Among 14 crystals that contain arsenic, I want the one whose band gap comes to 1.05 eV within 0.04 eV. The band gap is calculated with HSE06@PBE in GPAW, candidate by candidate. Structure relaxation was done earlier, with PBE. The mean atomic mass is already known for every candidate:

| candidate | mean atomic mass (u) |
|---|---|
| Al3Ga3As4P2 (P-4m2) | 54 |
| Al4As3P (Amm2) | 45 |
| Al4Ga4As3P5 (Cm) | 48 |
| Ga2InAs2P (Imm2) | 73 |
| AlIn2As2P (Cm) | 73 |
| AlGa4Sb2As2P (Cm) | 73 |
| Al5GaSb2As3P (Pm) | 59 |
| Li4AsH (I4_1/a) | 17 |
| Al2Ga4Sb2AsP3 (Cm) | 62 |
| K2NaAlAsP (Ima2) | 39 |
| ZnSiAs2 (I-42d) | 61 |
| Al3GaAs3P (Cm) | 51 |
| CaBe2As2 (P-3m1) | 42 |
| Al3Ga2Sb3As2 (Cm) | 74 |

In earlier results for crystals that contain arsenic, mean atomic masses and band gaps mostly move in opposite directions, a higher mean atomic mass with a smaller band gap. That guides which candidate I try.

1. I begin with Li4AsH and get 1.57 eV.
2. Too high, so next a crystal with a higher mean atomic mass: K2NaAlAsP, at 39 u. It gives 1.93 eV.
3. K2NaAlAsP does not follow the guide: its result is further off. So mean atomic mass is not the only thing that matters, and I continue. Since the value is too high, I pick Ga2InAs2P, whose mean atomic mass is higher at 73 u. Result: 0.91 eV.
4. Too low. I switch to a lower mean atomic mass, choosing Al2Ga4Sb2AsP3 at 62 u: 1.05 eV.

This is the crystal I was looking for, and the search ends after four runs.